We want the biaxial strain in the (0001) plane that brings the density of states near the Fermi level of La2Au2SnAs (P-6m2) to 0.97 states/eV per atom. A deviation of up to 0.01 states/eV per atom is accepted. The runs use PBE, in VASP. Calculations can be run at -3, -2, -1 and 0 %, and at no other setting.

We start at 0 %. The result is 0.79 states/eV per atom. Starting at an extreme setting gave a value that was too low. Only one direction is now open. The next run uses -1 % and returns 0.89 states/eV per atom. On a straight line through the last two results, the target lies at about -1.8 %. At -2 %, the nearest available setting, we get 0.95 states/eV per atom. Closer, but not there yet. Going further, to -3 %, gives 0.97 states/eV per atom. Done. At -3 % we get 0.97 states/eV per atom, which meets the target of 0.97 states/eV per atom.